Calculations with PET-OMAD-S in UPET determine the strain along [1-100] under uniaxial stress at which the mean nearest-neighbour distance of InAs (wurtzite) comes to 2.620 Å, within 0.001 Å. The accessible settings are limited to -2, -1, 0, +1 and +2 %.

A first run at 0 % yields 2.637 Å. With the value too high and given that stretching a crystal usually moves its atoms apart, the next run uses -1 %. It gives 2.628 Å.

By a straight line through the last two results, the target lies at about -1.9 %. Run at the nearest setting, -2 %: 2.620 Å. The target 2.620 Å is met within the tolerance, which ends the search after three runs.